This study seeks the pressure that brings the density of SiGePb2C4 (P3m1) to 8.055 g/cm³, within 0.040 g/cm³, by means of revPBE calculations with GPAW. In the present work, only the settings 0, 5, 10 and 15 GPa were accessible to calculation.

An initial calculation at 0 GPa yields 7.748 g/cm³.

The value obtained so far is too low. Since pressure raises the density, the next run used 5 GPa, which gave 8.047 g/cm³.

With this result inside the tolerance, the search is complete after two runs in total.